At which biaxial strain in the (111) plane does the maximum zone-centre phonon frequency without LO shift of CoSi2 (fluorite) reach 361 cm⁻¹, within 1 cm⁻¹? This is answered here by calculations with r2SCAN in GPAW 26.7.0. The runs were limited to -1.5, -1, -0.5 and 0 %, and any answer has to be chosen from among these settings.

At 0 %, the starting point, the result is 355 cm⁻¹. Run one used an extreme setting and fell short of the target. With only one direction left to try, -0.5 % came next and gave 361 cm⁻¹. This meets the target within the tolerance, and the search stops after two runs.